**Cu3TeSe2 (P3m1): setting the density by biaxial strain in the (0001) plane**

The task for Cu3TeSe2 (P3m1) is to find the biaxial strain in the (0001) plane that brings its density to 6.344 g/cm³, within 0.020 g/cm³, using PBEsol calculations in VASP 6.6.1. Only 0, +1, +2 and +3 % are available as settings for the runs.

Starting point 0 % yields 6.481 g/cm³. Result too high at this point. It is known that stretching a crystal usually lowers its density. Following that, +2 % was tried and gave 6.300 g/cm³. Bracketed by 0 % and +2 %. Next is +1 %, which sits between them, with 6.390 g/cm³. Neither +1 % nor +2 % comes within tolerance of the target, although the two neighbours bracket 6.344 g/cm³. Of the two, +2 % is closer, at 6.300 g/cm³. By linear interpolation the target would sit at about +1.5 %.